At which biaxial strain in the (001) plane does the in-plane stress of ZrHfNi2Si4 (Pm) come to −9.48 GPa, to within 0.80 GPa? We answer this question with LDA calculations in VASP. Calculations are available only at the following settings: -3, -1.5, +1.5 and +3 %.

Starting at −1.5 %, we obtain −4.22 GPa.

Because more stretching needs more tensile stress, a result that is too high tells us on which side of the current setting to look. The next run uses −3 % and yields −8.97 GPa. This value is close enough to −9.48 GPa, and the search is complete after two runs.